At which biaxial strain in the (001) plane does the volume per atom of CuO (P4_2/mmc) reach 11.29 Å³, within 0.03 Å³? This section answers the question with vdW-DF-cx calculations in SIESTA 5.4.2. Calculations are available only at -1.5, 0, +1.5 and +3 %.

Beginning at +1.5 %, the calculation returns 11.06 Å³. So far the value is too low. It is known that stretching a crystal usually gives it more volume. The next run accordingly used +3 % and obtained 11.27 Å³. The value falls within the tolerance, which ends the search after two runs.